The density of ZrGeO4 (Cmmm) is to be brought to 5.698 g/cm³, within 0.007 g/cm³. The required pressure is found by runs with PBEsol, done in VASP 6.6.1. Available settings: 0, 1.5, 3, 4.5 and 6 GPa. No other settings can be run.

A first run at 0 GPa gives 5.664 g/cm³.

The present value is too low. The side to search is set by a known relation: pressure raises the density. Accordingly 3 GPa is used. It yields 5.740 g/cm³.

From a linear estimate, the target is expected near 1.3 GPa. So 1.5 GPa is used, as the closest setting. The result is 5.702 g/cm³.

With this, the tolerance is met after three runs. No further runs are made.